Which of 14 crystals of space group I4/mmm has an effective hole mass of 0.317 mₑ, to within 0.050 mₑ? The effective hole mass is obtained candidate by candidate from PBEsol calculations in GPAW.

Values of band gap for the candidates, obtained in earlier calculations, are collected in the table below.

| candidate | band gap (eV) |
|---|---|
| Cs4NaLiSb2Cl12 | 1.02 |
| Ba4ZrHfTi2O12 | 2.29 |
| Ca4Bi2O | 0.76 |
| Cs2SnPbBr2Cl4 | 0.79 |
| Ba2MgI2Cl4 | 3.57 |
| Rb2HgF4 | 1.95 |
| Cs2AlInBr2Cl4 | 2.24 |
| Cs2CdSnBr2Cl4 | 1.33 |
| Cs2Pb2BrCl5 | 1.61 |
| Sr2HfO4 | 3.56 |
| Ba2NiI2Cl4 | 0.39 |
| Sr2TiO4 | 2.00 |
| Li2P2C | 0.94 |
| Sr2ZrO4 | 3.18 |

In earlier work on crystals of space group I4/mmm, crystals with a larger band gap were mostly found to have a larger effective hole mass. The search uses this tendency to select candidates.

Calculated first, Cs2SnPbBr2Cl4 has an effective hole mass of 0.097 mₑ.

Since the result is too low, Cs2CdSnBr2Cl4 is chosen next for its larger band gap (1.33 eV). Its calculation yields 0.471 mₑ.

A linear estimate from the last two results puts the target near a band gap of 1.11 eV. The nearest remaining candidate is Cs4NaLiSb2Cl12, at 1.02 eV, which yields 0.327 mₑ.

This crystal is therefore the one sought, and the search ends.